## Crystals of space group R3m: screening for a target volume per atom

Of 14 crystals of space group R3m, the one whose volume per atom equals 11.2 Å³ to within 0.8 Å³ is to be identified. Calculations are done singly, with PBEsol using CP2K 2026.2. The mean atomic mass of each candidate, known beforehand, is given in the table below.

| candidate | mean atomic mass (u) |
|---|---|
| AlGa2InSb4 | 96.0 |
| Sc2B3N5 | 19.2 |
| Ge4Te3Se | 94.0 |
| SiSn | 73.4 |
| Cd5Te2Se2S | 100.7 |
| Al3Ga2P5 | 37.5 |
| Si4Ge4SnC | 53.4 |
| LiCNO | 12.2 |
| TaSi4Ge4C | 59.6 |
| Si3Sn | 50.7 |
| Nb5Ge2SnC2 | 75.3 |
| CaTiO3 | 27.2 |
| Hf3N2 | 112.7 |
| HfSiC2 | 57.6 |

For crystals of space group R3m, previous results indicate that the volume per atom is mostly larger when the mean atomic mass is higher. This is used to order the candidates.

1. For Ge4Te3Se, the first candidate, the calculation gave 26.4 Å³.
2. The result exceeds the target. The next candidate is therefore Al3Ga2P5, whose mean atomic mass is lower at 37.5 u. Its result was 20.6 Å³.
3. Too high. Following the rule of thumb, Sc2B3N5 was chosen next for its lower mean atomic mass of 19.2 u, and it gave 8.8 Å³.
4. Drawing a straight line through the previous two results pointed to a mean atomic mass of about 22.9 u. Among those left, CaTiO3 (27.2 u) was closest. Its result was 11.6 Å³.

This identifies the crystal in question, and no further candidates were examined.